I wanted to know at which thickness of a film with (11-20) faces the mean nearest-neighbour distance of Ba2N (R-3m) reaches 2.5319 Å, within 0.0020 Å. I answered this with calculations using PBEsol in GPAW 26.7.0. My runs can be set up at 3.9, 5.9, 7.9 and 9.9 Å and nowhere else.

The first run, at 7.9 Å, gives 2.5002 Å. Since the result is too low and one run cannot show the direction, I ran a second calculation at 3.9 Å. The result is 2.4862 Å. The last step went the wrong way, so I ran 9.9 Å, on the other side. It gives 2.5307 Å. This is within the tolerance, so I ended the search here.